## Tuning the lattice parameter a of Ga3BP2N2 (P3m1) by pressure

Ga3BP2N2 (P3m1): which pressure gives a lattice parameter a of 3.341 Å, to within 0.006 Å? Calculations with PBEsol in VASP 6.6.1 should answer this. Only 0, 3, 6, 9 and 12 GPa can be run, and nothing else is available.

First run at 0 GPa: 3.377 Å. As the value is too high and pressure usually shortens the lattice parameters, the search moves to 6 GPa. This gives 3.310 Å.

Drawing a straight line through the last two points puts the target near 3.2 GPa. The closest setting on offer is 3 GPa. Result: 3.343 Å. Inside the tolerance, so search finished. Total: three runs.